Which of 14 crystals that contain aluminium has a minimum direct gap of 1.317 eV, within 0.200 eV? To find out, I calculated the minimum direct gap of the candidates one at a time with PBE0 in VASP 6.6.1. For the structures themselves, I relied on an earlier relaxation with PBEsol.

For all candidates the mean atomic mass was already available, as follows:

```
candidate          mean atomic mass (u)
Al3GaSb2As2 (R3m)                    68
AlIn2As3 (I-4m2)                     80
AlGa3In2P6 (P3m1)                    54
Y2ScAlN4 (Cmmm)                      38
Al4As3P (Pmm2)                       45
ScAlIn2N4 (Cmmm)                     45
Al2B3N5 (C2)                         16
AlGaBi2 (P-4m2)                     129
AlGa2InO6 (P-3m1)                    38
SrHfAl2O6 (R32)                      42
KHf2AlO6 (P4/mmm)                    52
Sc2AlBiO6 (R3)                       42
AlGaIn2Sb4 (R3m)                    102
Al3GaO6 (R3)                         25
```

Among crystals that contain aluminium, a higher mean atomic mass has mostly gone together with a smaller minimum direct gap in earlier results, and this guided the search. I began with Al4As3P, whose minimum direct gap came out as 2.787 eV. To bring the value down, the next crystal needed a higher mean atomic mass. I took Al3GaSb2As2, with 68 u, and the result was 1.202 eV. That result identifies the crystal I was looking for, and no further candidates were examined.